NaI (rock salt): tuning the density through the share of Na replaced by K

The target is a density of 3.768 g/cm³ for NaI (rock salt), with a tolerance of 0.030 g/cm³. The setting to be varied is the share of Na replaced by K. All runs use PBEsol in Quantum ESPRESSO. Only the settings 0, 25, 50, 75 and 100 % can be computed. Values between them are not available.

The first run, at 100 %, gives 3.238 g/cm³. The value from the first run is too low. That run used the outermost setting, so nothing lies further in that direction. We therefore turn to 75 %, and obtain 3.324 g/cm³. This moved toward the target but stopped short. A run further along, at 50 %, gives 3.434 g/cm³. Progress was made, but not enough. Moving further, to 25 %, we obtain 3.583 g/cm³. The direction was correct, yet the target was not reached. We continue to 0 %. The result is 3.787 g/cm³. This is within the tolerance. No further run is needed. If we interpolate between the runs, exactly 3.768 g/cm³ corresponds to about 2.3 %.